Which biaxial strain in the (0001) plane gives Mg2Zn3Cd2O7 (R3m) a density of 5.006 g/cm³, to within 0.020 g/cm³? SevenNet-0 runs in SevenNet settle this. The accessible settings are limited to -2.4, -1.2, 0, +1.2 and +2.4 %.

First run: −2.4 %, giving 5.227 g/cm³.
The result so far is too high. As stretching a crystal usually lowers its density, the search moves to −1.2 %, which yields 5.146 g/cm³.
A straight line through the last two runs reaches the target at about +0.9 %. The nearest available setting is +1.2 %, which gives 4.995 g/cm³.
This lies within the tolerance of the target, so no further run is needed. Total: three runs.